We want a crystal among 14 crystals that contain barium whose band gap is 3.72 eV to within 0.20 eV. Each candidate is calculated separately with HSE06@PBE in GPAW 26.7.0. The geometries come from a prior relaxation with PBE. The mean atomic mass of each candidate is known in advance and given below.

```
candidate,structure,mean atomic mass (u)
Ba2LaTaO6,Fm-3m,69.1
BaCaYAsO6,F-43m,43.7
BaCl2,fluorite,69.4
BaF2,Pnma,58.4
Ba2H3Se6N,P-62m,63.8
CsKBa4As2Br4,Imm2,99.2
BaS2,Cmmm,67.2
Ba3Ta2CdO9,P-3m1,68.7
BaS,rock salt,84.7
BaSrHfPbO6,F-43m,70.7
BaCaCl2F2,R-3m,47.7
Ba2AgSi3,Fddd,77.8
BaCaHf2O6,P4/mmm,63.0
Ba2Hf2N3Cl3,P-4m2,78.0
```

The choice follows a trend from earlier results for crystals that contain barium: where the mean atomic mass is higher, the band gap is mostly smaller.

1. The search starts with BaCl2, which yields 6.71 eV.
2. To bring the value down, the next choice has a higher mean atomic mass: BaS, with 84.7 u, giving 3.12 eV.
3. The last two results, joined by a straight line, point to a mean atomic mass of roughly 82.1 u. Among those left, Ba2Hf2N3Cl3 is closest at 78.0 u, and its result is 1.45 eV.
4. Contrary to what its mean atomic mass suggests, the value for Ba2Hf2N3Cl3 moved away from the target. Factors other than the mean atomic mass matter, and the search goes on. To raise the value, the next choice has a lower mean atomic mass: BaSrHfPbO6, with 70.7 u, giving 3.77 eV.

With this result, the crystal fits the target of 3.72 eV, and no further candidates are needed. The search took four runs.